The effective electron mass of W4Se3S5 (P3m1) depends on the biaxial strain in the (0001) plane. The setting at which it reaches 0.86 mₑ, within 0.01 mₑ, is located here by calculations with GFN1-xTB in tblite 0.8.0. The available settings are restricted to -3, -2, -1 and 0 %, and no intermediate values can be computed.

The first run, at -2 %, gives 0.78 mₑ.

Being too low, this value calls for a second run, since the direction of change cannot be inferred from one result. At -1 % the value is 0.86 mₑ. This value lies within the tolerance, so no further runs are needed.